# Locating the biaxial strain in the (0001) plane at which MnTe (P6_3/mmc) reaches the wanted maximum atomic spin moment

Task for MnTe (P6_3/mmc): tune the biaxial strain in the (0001) plane until the maximum atomic spin moment hits 3.966 μB, within 0.004 μB. All runs use PBEsol in VASP. The only settings we can calculate are 0, +1.2, +2.4 and +3.6 %.

First run at 0 %: 3.884 μB. The first run sits at an end of the available settings and comes out too low. That leaves settings on one side only. Next is +2.4 %, which gives 3.941 μB.

Drawing a straight line through the last two points puts the target near +3.5 %. At +3.6 %, the nearest option, we obtain 3.965 μB. This meets the target of 3.966 μB, so no further runs are needed.